Finding the biaxial strain in the (0001) plane at which Mo2TeSe3 (P3m1) reaches a target effective hole mass

At which biaxial strain in the (0001) plane does the effective hole mass of Mo2TeSe3 (P3m1) reach 1.11 mₑ, within 0.03 mₑ? This question is answered by calculations with LDA (VWN) in FLEUR. The calculations use structures that had previously been relaxed with PBE+D3(BJ). Only the settings -1.5, -0.75, 0, +0.75 and +1.5 % can be used in the calculations.

Starting at 0 %, the value comes out as 1.18 mₑ.

This is too high. Since a single run does not show in which direction to proceed, a second run is made at +0.75 %. It gives 1.09 mₑ. With this value the target of 1.11 mₑ is met within the tolerance, and the search is finished.